# Controlling the uniaxial stress of MgSiN2 (Pna2_1) through the strain along [100] under uniaxial stress

To locate the strain along [100] under uniaxial stress giving a uniaxial stress of −3.8 GPa (within 0.5 GPa) for MgSiN2 (Pna2_1), a series of PET-OMat-S calculations was run in UPET. The grid of settings comprised -2, -1, +1 and +2 % only.

The first run, at −2 %, gave −4.7 GPa. The value obtained so far was too low. Since more stretching needs more tensile stress, the next run used −1 %, which gave −2.4 GPa. The settings −2 % and −1 % are neighbours, and the target of −3.8 GPa lay between their results. Neither result fell within the tolerance, so the search ended without a match. The closest was −2 % at −4.7 GPa. A linear estimate between the two put the target near −1.6 %.